Effective electron mass of YCl3 (P6_3/m) as a function of pressure

For YCl3 (P6_3/m), the pressure is sought at which the effective electron mass equals 1.07 mₑ, with a tolerance of 0.01 mₑ. The values are obtained from calculations with r2SCAN in GPAW. The set of permitted settings comprises 0, 1, 2 and 3 GPa and nothing beyond these.

The starting point is 0 GPa, which gives 1.27 mₑ.

At the limit of the range the value obtained was higher than required. The search therefore moves inward to 1 GPa, for which the calculation gives 1.15 mₑ.

The last two runs, joined by a straight line, indicate the target at roughly 1.7 GPa. The closest setting that can be used is 2 GPa, where the result is 1.07 mₑ.

This value lies within the tolerance, and the search concludes.